Finding the pressure at which KNbO3 (R3m) reaches a given volume per atom

In this exercise we look for the pressure at which KNbO3 (R3m) has a volume per atom of 12.513 Å³, within 0.030 Å³. The calculations are done with PET-OMAD-S in UPET 0.3.1. The setting cannot be varied freely here, because results can be obtained at 0, 2, 4 and 6 GPa and at no other values.

At 0 GPa, the starting point, the result is 12.873 Å³. So far the value is too high. Since pressure lowers the volume per atom, the next setting should lie on the side that corrects this, and we therefore try 4 GPa, which gives 12.502 Å³. Since this is close enough to the target of 12.513 Å³, no further runs are needed.